# A hunt through crystals of the CsCl type for a given lattice parameter a

Which of 10 crystals of the CsCl type has a lattice parameter a of 3.15 Å, within 0.04 Å? We calculate the lattice parameter a for one candidate at a time, with PET-OMat-S in UPET. One property is known from the start: the mean atomic mass. The table lists it for every candidate.

```json
[
  {"candidate": "CuRu", "mean atomic mass (u)": 82.31},
  {"candidate": "TiAu", "mean atomic mass (u)": 122.42},
  {"candidate": "SnBi", "mean atomic mass (u)": 163.84},
  {"candidate": "CoGe", "mean atomic mass (u)": 65.78},
  {"candidate": "CdO", "mean atomic mass (u)": 64.20},
  {"candidate": "CoSn", "mean atomic mass (u)": 88.82},
  {"candidate": "LaAg", "mean atomic mass (u)": 123.39},
  {"candidate": "TiZn", "mean atomic mass (u)": 56.62},
  {"candidate": "ZrOs", "mean atomic mass (u)": 140.73},
  {"candidate": "AlAg", "mean atomic mass (u)": 67.43}
]
```

Among crystals of the CsCl type, a higher mean atomic mass mostly goes with a larger lattice parameter a, according to earlier results. The search uses this to pick the next candidate.

1. We start with AlAg. The result is 3.22 Å.
2. The result is above the target. We turn to a crystal with a lower mean atomic mass: TiZn, at 56.62 u. Its result is 3.15 Å.

This is the crystal the search was looking for.